For GeO2 (rutile), which thickness of a film with (100) faces gives a minimum direct gap of 2.932 eV? A result within 0.030 eV counts. We find out with r2SCAN in VASP 6.6.1. Only a fixed set of settings can be run: 4.4, 6.6, 8.9 and 11.1 Å.

Our first setting is 6.6 Å. It gives 3.084 eV. Too high. We do not yet know which way the setting should move. A second run at 4.4 Å gives 3.398 eV. Wrong direction. We go to the other side, to 8.9 Å, and get 2.915 eV. This is close enough to the target of 2.932 eV, and we stop after three runs.